The target is a mean nearest-neighbour distance of 2.4764 Å for TiNbSi4 (F222), within 0.0060 Å. I varied the biaxial strain in the (010) plane and calculated each setting with PBE in VASP 6.6.1. I can only run it at -3.6, -2.4, -1.2 and 0 %.

I started at 0 %. That gives 2.5495 Å. Right now the value is too high. Since stretching a crystal usually moves its atoms apart, I moved to -2.4 %. The value there is 2.4930 Å. A straight line through the last two runs reaches the target at about -3.1 %. The nearest available setting is -3.6 %, which gives 2.4649 Å. No setting meets the tolerance. -3.6 % and -2.4 % are neighbours, and the target of 2.4764 Å falls between their results. Both miss it by too much. The nearest is -3.6 % at 2.4649 Å. Interpolating linearly, the target would be reached near -3.1 %.